The target is a maximum zone-centre phonon frequency without LO shift of 594.0 cm⁻¹ for SrNbO3 (cubic perovskite), with a tolerance of 1.0 cm⁻¹. The setting varied is the strain along [110] under uniaxial stress. Each run uses PBE in the unnamed plane-wave code. Runs were possible only at the settings -1.5, -1, -0.5 and 0 %.

A first calculation at 0 % returns 579.0 cm⁻¹. Since the first setting lies at one end of the range, a result that is too low leaves only one side open. The search moves to -0.5 %. This run gives 585.0 cm⁻¹. The last change helped but was not enough. The next setting is -1 %, which gives 591.0 cm⁻¹. The direction was right, but the step was too small. A run at -1.5 % goes further and yields 596.9 cm⁻¹. The target of 594.0 cm⁻¹ is not reached within the tolerance by any available setting. It lies between the results of the neighbouring settings -1.5 % and -1 %. The nearer result is 596.9 cm⁻¹, obtained with -1.5 %. A linear estimate places the target at about -1.25 %.

All runs are collected in the following table. They appear in the order in which they were carried out.

\begin{tabular}{lr}
\hline
strain (\%) & max. phonon at Γ, no LO shift (cm⁻¹) \\
\hline
0 & 579.0 \\
-0.5 & 585.0 \\
-1 & 591.0 \\
-1.5 & 596.9 \\
\hline
\end{tabular}